### Density of LaScO3 (P3m1) as a function of pressure

For LaScO3 (P3m1), the pressure is varied until the density is within 0.030 g/cm³ of 5.554 g/cm³. All runs use PBE in Quantum ESPRESSO 7.5. Calculations are available only at 0, 3, 6 and 12 GPa.

At 6 GPa, the first calculation yields 5.708 g/cm³.

Value so far: too high. Physically, pressure raises the density. The search therefore moves to 3 GPa, with the result 5.575 g/cm³. With 5.575 g/cm³ at 3 GPa, the target of 5.554 g/cm³ is met after two runs.